We want the strain along [010] under uniaxial stress at which W3Si5Ge (Cm) has a volume per atom of 13.641 Å³, within 0.020 Å³. The calculations for this are done with LDA in VASP 6.6.1. One practical point before we go on: calculations can be done only at -1.5, 0, +1.5 and +3 %.

For a start, we try 0 %, which gives 13.493 Å³. Our result is too low, so we need to move the setting. We know that stretching a crystal usually gives it more volume. That points us to +1.5 %, which gives 13.639 Å³. That is close enough to the target of 13.641 Å³, so the search stops here after two runs.